**The elastic constant C44 of elemental crystals and a search for a target value**

Which of 11 elemental crystals has an elastic constant C44 of 165.80 GPa, within 10.00 GPa? Calculations in MACE with MACE-MPA-0 answer this, one candidate after another.

For each candidate, earlier calculations provide the mean nearest-neighbour distance. The table collects these values.

```
candidate	structure	mean nearest-neighbour distance (Å)
Os	hcp	2.69
Sn	Pm-3m	3.08
Ir	fcc	2.73
C	diamond	1.55
Bi	R-3m	3.09
Si	P6_3/mmc	2.37
Pb	fcc	3.54
Ca	fcc	3.92
Ni	hcp	2.49
Fe	fcc	2.44
Ru	fcc	2.71
```

Among elemental crystals, a larger mean nearest-neighbour distance mostly goes with a lower elastic constant C44. Earlier results show this. We use it to choose the next candidate.

The first crystal tried is Os. The result is 260.54 GPa. The value is too high. We therefore choose a crystal with a larger mean nearest-neighbour distance. That crystal is Sn, with 3.08 Å. It gives 6.02 GPa. Drawing a straight line through the two latest results gives a mean nearest-neighbour distance of about 2.84 Å. The nearest candidate left is Ir, with a mean nearest-neighbour distance of 2.73 Å. Its result is 253.15 GPa. The guiding rule and the results so far point to a mean nearest-neighbour distance between 2.73 Å and 3.08 Å. Among the untried candidates, none falls in this interval. The search therefore ends here. Of all the results, Ir's value of 253.15 GPa came closest.